Screening crystals that contain indium for a target band gap

The aim is to find, among 12 crystals that contain indium, one with a band gap of 0.9 eV, to within 0.1 eV. The band gap is calculated with optB86b-vdW in VASP, one candidate at a time. All structures were relaxed with PBEsol before these calculations. Known values of mean atomic mass for all candidates are as follows.

| candidate | structure | mean atomic mass (u) |
|---|---|---|
| Y3InN4 | I4/mmm | 54.70 |
| InSe | Pnnm | 96.90 |
| AlGa3In2P6 | Cm | 54.30 |
| GaIn3Sb2As2 | P-4m2 | 100.94 |
| AlInO3 | R-3c | 37.96 |
| GaInSb2 | R3m | 107.02 |
| In4Te3S3 | P1 | 93.83 |
| InBSb2 | R3m | 92.29 |
| Al2InSb3 | P3m1 | 89.01 |
| ScInN2 | I4_1/amd | 46.95 |
| Al2GaInO6 | Pm | 33.45 |
| Ga5InAs6 | P3m1 | 76.08 |

Among crystals that contain indium, a higher mean atomic mass has mostly gone with a smaller band gap in earlier results. The choice follows this. The search starts with AlInO3, which gives 2.2 eV. That is too high. The next candidate has a higher mean atomic mass: Ga5InAs6 (76.08 u), which gives 0.0 eV. Drawing a straight line through the last two points gives a mean atomic mass of roughly 60.49 u. Nearest among the rest is Y3InN4 (54.70 u), yielding 0.9 eV. Close enough to 0.9 eV, so this crystal is the one looked for.